# Finding the biaxial strain in the (001) plane that gives TaCu3S4 (P-43m) the strain normal to the plane we want

This example shows how to search for the biaxial strain in the (001) plane that brings the strain normal to the plane of TaCu3S4 (P-43m) to -0.56 %, within 0.10 %. Each run is a SevenNet-0 calculation in SevenNet. Each calculation has to use one of the settings listed here: -1.6, -0.8, +0.8 and +1.6 %.

A first run at -1.6 % returns 0.99 %.
With the value currently too high, we can use the fact that a crystal that is stretched in a plane usually gets thinner across it. This points us to -0.8 %, which gives 0.49 %.
Using a linear estimate based on the last two runs, the target should lie at about +0.88 %. We try +0.8 %, the nearest available setting, which gives -0.51 %.
That is close enough to the target of -0.56 %, and we can stop.